### The density of states near the Fermi level across films that contain scandium: a search for a set value

The task is to find which of 15 films that contain scandium has a density of states near the Fermi level of 2.6 states/eV per atom, within 0.1 states/eV per atom. The density of states near the Fermi level is calculated for one candidate at a time with PBEsol in GPAW 26.7.0. Values of mean nearest-neighbour distance for the candidates, as obtained in earlier calculations, are collected below.

| candidate | crystal structure | film | mean nearest-neighbour distance (Å) |
|---|---|---|---|
| Sc3In(111) | Cu3Au type | 5.2 Å | 3.084 |
| ScTaGe4(110) | F222 | 4.4 Å | 2.668 |
| ScAu2(100) | I4/mmm | 3.5 Å | 2.682 |
| ScIn2Se3(001) | – | 8 Å, In at the surface | 2.731 |
| Sc3Hf2B5C5(11-20) | – | 7 Å, Hf at the surface | 1.899 |
| ScS(001) | – | 8 Å, Sc at the surface | 2.491 |
| ScTaGa2As2(110) | F222 | 6.6 Å | 2.589 |
| ScN(001) | – | 11 Å, Sc at the surface | 2.184 |
| ScTaB2(100) | Pmn2_1 | 6.3 Å | 2.049 |
| ScBC(11-20) | – | 7 Å, Sc at the surface | 1.886 |
| YSc2(001) | – | 8 Å, Sc at the surface | 3.263 |
| ScAg(110) | – | 10 Å, Sc at the surface | 2.829 |
| ScP(001) | rock salt | 10.5 Å | 2.591 |
| ScHfPt3Si2(010) | – | 9 Å, Hf at the surface | 2.544 |
| Y5Sc2B14(11-20) | – | 12 Å, Sc at the surface | 2.046 |

Within films that contain scandium, earlier results associate a larger mean nearest-neighbour distance mostly with a higher density of states near the Fermi level, which guides the choice.

ScAu2(100) is calculated first. Its density of states near the Fermi level is 0.8 states/eV per atom. Since the value falls short of the target, the search moves to a larger mean nearest-neighbour distance and takes YSc2(001) (3.263 Å). Its result is 2.6 states/eV per atom. The result agrees with the target of 2.6 states/eV per atom within the tolerance, and this crystal is therefore the one that was sought.